**Which share of Cl replaced by I gives the target Debye temperature in KCl (rock salt)**

Runs in UPET with PET-OMAD-S are used to find the share of Cl replaced by I at which the Debye temperature of KCl (rock salt) comes to 126.13 K, to within 5.00 K. Calculations are limited to 0, 25, 75 and 100 %.

A first run is made at 0 %. It gives 232.89 K. The first run used the setting at one end of the range, and its value was too high. Only settings on one side remain, so 75 % is next. It gives 143.13 K. Drawing a straight line through the last two results puts the target near 89 %. At 100 %, the nearest available, the value is 123.49 K. That meets the target of 126.13 K within the tolerance, so no further runs are needed.